**Choice of the biaxial strain in the (0001) plane for a prescribed in-plane stress of Sc2GaInO6 (P-3m1)**

At which biaxial strain in the (0001) plane does Sc2GaInO6 (P-3m1) attain an in-plane stress of 5.6 GPa (tolerance 0.7 GPa)? This is addressed with PBEsol calculations performed in VASP 6.6.1. Calculations are available only at the following settings: -2, -1, +1 and +2 %.

The first setting, -1 %, yields -4.3 GPa. The current value is too low. Since more stretching needs more tensile stress, the next run uses +2 % and gives 7.2 GPa. The target lies between the results at -1 % and +2 %. So the next run is at +1 %, between them. It gives 3.8 GPa. The target of 5.6 GPa falls between the results of the adjacent settings +1 % and +2 %, and neither result lies within the tolerance, so no setting qualifies. The best available is +2 %, giving 7.2 GPa. Interpolating linearly gives an estimate of about +1.5 %.